Which pressure gives CuBiSeO (P4/nmm) the change in volume per atom we want?

Using PET-OMat-S in UPET, I look for the pressure at which the change in volume per atom of CuBiSeO (P4/nmm) equals -5.81 %, within 0.30 %. For this exercise, runs are possible at 2.5, 5, 7.5 and 10 GPa only.

I start at 10 GPa and get -10.16 %. Too low on the first run, at a setting that cannot be pushed further: so the remaining candidates all lie on one side. The next run uses 7.5 GPa and gives -8.15 %. I fit a straight line to the last two runs and read off about 4.6 GPa. The run at 5 GPa, the nearest available setting, gives -5.83 %. This is within the tolerance of the target, so I stop here after three runs.